**Search among crystals that contain gallium for a crystal with a prescribed formation energy**

We sought which of 9 crystals that contain gallium has a formation energy of -1.86 eV/atom, within 0.08 eV/atom, calculating the formation energy one candidate at a time with PBEsol in ABINIT 10.8.3.

The previously known mean atomic masses of the candidates are collected in the following table.

| candidate | structure | mean atomic mass (u) |
|---|---|---|
| Al2GaN3 | P6_3mc | 27.62 |
| GaAlN2 | P-4m2 | 31.18 |
| AlGaIn2Sb4 | P-4m2 | 101.67 |
| GaHO2 | Pmn2_1 | 25.68 |
| Ga6AsP3N2 | P1 | 51.18 |
| ScAlGa2P4 | I2_12_12_1 | 41.91 |
| Na2AlGaO4 | Pc | 25.84 |
| Al2Ga2InP5 | Imm2 | 46.31 |
| Al3GaO6 | R3 | 24.67 |

Since earlier results for crystals that contain gallium show that a higher mean atomic mass mostly goes with a higher formation energy, the candidates are chosen with this in mind.

1. A first calculation for Al2GaN3 gives -1.21 eV/atom.
2. Being too high, this led us to a candidate with a lower mean atomic mass, namely Al3GaO6 (24.67 u), for which the calculation gives -2.82 eV/atom.
3. Since the result falls short of the target, we moved to a higher mean atomic mass and calculated Na2AlGaO4 (25.84 u), obtaining -2.25 eV/atom.

The search therefore concludes without finding a suitable crystal. According to the guiding rule and the values obtained so far, the mean atomic mass of the wanted crystal should lie between 25.84 u and 27.62 u, but every untried candidate lies outside this window. The nearest value, -2.25 eV/atom, was found for Na2AlGaO4.